Screening crystals that contain molybdenum for a chosen density

I looked among 12 crystals that contain molybdenum for a density of 12.800 g/cm³, within 0.300 g/cm³. The density was calculated for one candidate after another, with r2SCAN in VASP.

For all candidates, the mean atomic mass was known beforehand. It is listed here.

| candidate | mean atomic mass (u) |
|---|---|
| WMo3Si8 (C2/m) | 58.0 |
| NbWMo (Fmm2) | 124.2 |
| VMo (Cmmm) | 73.4 |
| Nb2Mo2Se3S3 (Pm) | 71.1 |
| TaMo2CN2 (Amm2) | 68.8 |
| CrMoSiC (R3m) | 47.0 |
| Nb4WMo3 (I4/mmm) | 105.4 |
| W5Mo2N7 (P-6m2) | 86.4 |
| NaMoO3F (P2_1/m) | 31.0 |
| W3Mo2Si10 (Fmmm) | 68.3 |
| TaMoN (P4/nmm) | 97.0 |
| TaMoAs4 (P2/m) | 96.1 |

I relied on a trend seen in earlier results for crystals that contain molybdenum: where the mean atomic mass is higher, the density is mostly higher as well.

For the first candidate, Nb4WMo3, the density is 10.469 g/cm³. That is too low, so I turned next to a crystal with a higher mean atomic mass: NbWMo, whose mean atomic mass is 124.2 u. It gives 12.563 g/cm³. This is the crystal sought, with a value that matches 12.800 g/cm³ within the tolerance.